### Which of the films with (11-20) faces meets the ionisation energy target

Using LDA in CP2K, candidates from 12 films with (11-20) faces are calculated in turn to find an ionisation energy of 6.24 eV, within 0.07 eV. These calculations use structures previously relaxed with PBEsol.

Each candidate and its band gap, computed earlier:

```
candidate,crystal structure,film,band gap (eV)
InSb(11-20),wurtzite,4.6 Å,1.302
Zn3Cd2Se2S3(11-20),R3m,8.0 Å,1.915
SnC(11-20),P3m1,3.5 Å,0.247
Zn4CdSe5(11-20),R3m,6.1 Å,1.767
Al4C3(11-20),R-3m,8.3 Å,0.941
Mg4AlSb(11-20),R-3m,4.7 Å,0.389
Ga2In3As2P3(11-20),R3m,8.2 Å,1.119
Hg5Ge3Pb2S5(11-20),–,"9 Å, Pb at the surface",0.512
Zn2Hg3Te4Se(11-20),R3m,4.4 Å,1.831
KBrF6(11-20),R-3,3.8 Å,3.782
ZnS(11-20),R3m,5.7 Å,2.597
Ga5As2P3(11-20),R3m,7.8 Å,1.012
```

In films with (11-20) faces, band gap is a useful guide, since earlier results mostly pair a larger band gap with a higher ionisation energy.

Starting with KBrF6(11-20): 8.91 eV. Since the value is too high, Zn4CdSe5(11-20) is tried next for its smaller band gap of 1.767 eV. It gives 5.74 eV. A linear estimate from the last two results points to a band gap near 2.085 eV. The closest remaining candidate is Zn3Cd2Se2S3(11-20), at 1.915 eV, which gives 6.08 eV. Since the value is too low, ZnS(11-20) is tried next for its larger band gap of 2.597 eV. It gives 6.19 eV. Found after four runs: this crystal is within the tolerance of the target value.